Runs in SevenNet with SevenNet-0 are used to find the biaxial strain in the (11-20) plane at which the density of Si4GeSnC4 (P3m1) comes to 4.338 g/cm³, to within 0.008 g/cm³. Calculations are limited to -1.6, -0.8, 0, +0.8 and +1.6 %.

At +0.8 %, the first calculation gives 4.314 g/cm³.

So far the result is too low. It is known that stretching a crystal usually lowers its density. The search therefore moves to 0 %, which gives 4.354 g/cm³.

No available setting reaches 4.338 g/cm³ within the tolerance. The target sits between the neighbouring settings 0 % and +0.8 %, and a straight line between their results meets it at about +0.32 %. The nearer of the two is 0 %, which gives 4.354 g/cm³.